**Screening of crystals that contain indium for a target band gap**

To identify which of 11 crystals that contain indium reaches a band gap of 1.20 eV within 0.05 eV, the band gap is calculated candidate by candidate with HSE06@PBE as implemented in GPAW 26.7.0. The calculations were carried out on structures that had already been relaxed with r2SCAN. For all candidates the mean atomic mass is available beforehand, as given below.

```json
[
  {"candidate": "Ga3InAsP3 (Cm)", "mean atomic mass (u)": 61.48},
  {"candidate": "AlInSe3 (R-3)", "mean atomic mass (u)": 75.74},
  {"candidate": "Al5InP6 (Cm)", "mean atomic mass (u)": 36.30},
  {"candidate": "Al3GaIn2SbAs5 (Cm)", "mean atomic mass (u)": 73.06},
  {"candidate": "Al2InBP4 (Cm)", "mean atomic mass (u)": 37.94},
  {"candidate": "InBO3 (R-3c)", "mean atomic mass (u)": 34.73},
  {"candidate": "Al5InSb5As (Pm)", "mean atomic mass (u)": 77.79},
  {"candidate": "InTlS2 (I222)", "mean atomic mass (u)": 95.83},
  {"candidate": "GaIn4P5 (Imm2)", "mean atomic mass (u)": 68.39},
  {"candidate": "AlIn2As3 (Pm)", "mean atomic mass (u)": 80.23},
  {"candidate": "Ga2InBP4 (P3m1)", "mean atomic mass (u)": 48.62}
]
```

Earlier results for crystals that contain indium show that those with a higher mean atomic mass mostly have a smaller band gap. This trend was used to guide the choice of candidates. The first candidate is Al5InP6, for which a band gap of 2.15 eV is obtained. To lower the result, a crystal with a higher mean atomic mass is selected: Ga2InBP4 (48.62 u). Its calculation yields 0.83 eV. Linear estimation based on the previous two results points to a mean atomic mass of about 45.17 u. Accordingly, Al2InBP4, with 37.94 u, is calculated next, giving 1.20 eV. The target of 1.20 eV is reached within the tolerance, and the search was completed after three runs with this crystal.